The goal is a defect formation energy of 15.484 eV, within 0.500 eV. We test 12 point defects in crystals that contain oxygen one by one, using PBE in GPAW.

Earlier calculations give the outward shift of the neighbours of each candidate:

```
candidate	crystal structure	defect	mean outward shift of neighbours (Å)
HfO2	–	O vacancy, sheet, cell of 35 atoms	0.029
MgZnO2	Pmn2_1	Mg vacancy, cell of 31 atoms	0.269
ZrSiO4	I4_1/a	Zr vacancy, cell of 23 atoms	0.146
Si3GeO8	Cmmm	O vacancy (site 3 of 3), cell of 23 atoms	-0.025
HfTiO4	P2_1/m	Hf vacancy, cell of 23 atoms	0.264
ZnCdGe2O6	R3	Cd vacancy, cell of 39 atoms	-0.004
PdSeO3	–	O vacancy (3-fold site), sheet, cell of 19 atoms	-0.305
ZnO	Immm	O vacancy, −1% biaxial strain in the (110) plane, cell of 31 atoms	-0.065
GeSnO4	Cmmm	Ge vacancy, cell of 23 atoms	0.153
KCaCO3F	P-6m2	O vacancy, cell of 27 atoms	-0.242
SiGeO4	C222_1	O vacancy (site 1 of 2), cell of 23 atoms	-0.286
NaAlO2	R-3m	Al vacancy, +1.2% biaxial strain in the (0001) plane, cell of 27 atoms	0.185
```

For point defects in crystals that contain oxygen, outward shift of the neighbours and defect formation energy mostly rise together in earlier results. A larger outward shift of the neighbours therefore suggests a higher defect formation energy. The first candidate is the O vacancy in PdSeO3. Its defect formation energy comes out at 2.042 eV. Since the value is too low, we try the Hf vacancy in HfTiO4. Its outward shift of the neighbours of 0.264 Å is larger. The result is 15.478 eV. It meets the target within the tolerance. The search ends after two runs.